At which pressure does MoC (WC type) attain a lattice parameter c of 2.7857 Å (tolerance 0.0020 Å)? This is addressed with PBE calculations performed in Quantum ESPRESSO 7.5. Calculations are available only at the following settings: 0, 5, 10, 15 and 20 GPa.

At 0 GPa, the initial calculation yields 2.8230 Å. The result so far is too high. Given that pressure usually shortens the lattice parameters, 5 GPa is chosen next and yields 2.8125 Å.

A straight line through the last two runs reaches the target at about 17.8 GPa. The nearest available setting, 20 GPa, gives 2.7843 Å. This agrees with the target within the tolerance. The search ends after three runs.